# Finding the strain along [001] under uniaxial stress at which ZrSnS4 (P2/m) reaches a given band gap

Consider ZrSnS4 (P2/m). Calculations with HSE06 in VASP are used to find the strain along [001] under uniaxial stress at which its band gap equals 0.34 eV, to within 0.02 eV. The crystal structures used here had been relaxed beforehand with another method, PBE+D3(BJ). We are restricted to the settings -2, -1, 0, +1 and +2 %, and no other runs can be performed.

We begin at -2 % and obtain 0.70 eV.

The first run sat at the very edge of the available settings, and its value came out too high. That leaves only one direction in which to move, so the next run uses -1 %. The result is 0.58 eV.

Drawing a straight line through the last two results, we expect the target near +1.0 %. We therefore run at +1 %, the closest setting available, and obtain 0.41 eV.

A straight line through the last two runs reaches the target at about +1.8 %. The nearest available setting is +2 %, and it gives 0.34 eV.

The result is within the tolerance of the target, so we stop here, having made four runs.